For YCu (CsCl type), the volume per atom is to reach 20.7 Å³, within 0.2 Å³. The share of Y replaced by Sc needed for this is found with r2SCAN calculations in the unnamed plane-wave code. The calculations cover only the settings 0, 25, 50, 75 and 100 %.

At 25 %, the first run gives 19.8 Å³.
The result is too low, but one run cannot show which way to move. A second run at 50 % gives 18.9 Å³.
A straight line through the last two points crosses the target at about 0 %. The run at 0 %, the nearest setting, gives 20.8 Å³.
The target is met at 0 %, with 20.8 Å³. In total, three runs were made.

All runs described above are collected in the following table. They appear in the order of calculation.

```
share replaced (%),volume per atom (Å³)
25,19.8
50,18.9
0,20.8
```